Finding the strain along [110] under uniaxial stress that gives PbSe (rock salt) a chosen uniaxial stress

Our question is at what strain along [110] under uniaxial stress the uniaxial stress of PbSe (rock salt) reaches -0.273 GPa, allowing a tolerance of 0.090 GPa. To answer it, we run calculations with LDA in CP2K. Only -1.6, -0.8, +0.8 and +1.6 % are available as settings for the runs, and any answer must be chosen from among them.

We begin with a first run at -1.6 %, which gives -0.848 GPa. Because the current value is too low, we need to push it the other way. Here a basic physical fact helps: more stretching needs more tensile stress. Following it, we choose +0.8 % and obtain 0.344 GPa. From a linear estimate based on the latest two runs, the target should be reached at about -0.44 %. We choose -0.8 % as the nearest setting and obtain -0.323 GPa. That result is close enough to the target, -0.273 GPa, and the search ends after three runs.